# Which pressure yields the wanted product of resistivity and mean free path in HfN (rock salt)

Which pressure gives HfN (rock salt) a product of resistivity and mean free path of 6.403 ×10⁻¹⁶ Ω m²? A deviation of up to 0.008 ×10⁻¹⁶ Ω m² is accepted. The product of resistivity and mean free path is calculated with PBEsol in VASP 6.6.1. Only 0, 1.5, 3 and 6 GPa are open to calculation.

At 3 GPa, the result is 6.425 ×10⁻¹⁶ Ω m².

That is too high. One run does not show which way to go, so we try 0 GPa. This gives 6.470 ×10⁻¹⁶ Ω m².

The direction was wrong. We turn to 6 GPa, on the other side, which gives 6.386 ×10⁻¹⁶ Ω m².

Between 3 GPa and 6 GPa there is no further setting to try. Their results enclose 6.403 ×10⁻¹⁶ Ω m² but lie outside the tolerance. 6 GPa comes closest, with 6.386 ×10⁻¹⁶ Ω m². Interpolating gives roughly 4.7 GPa.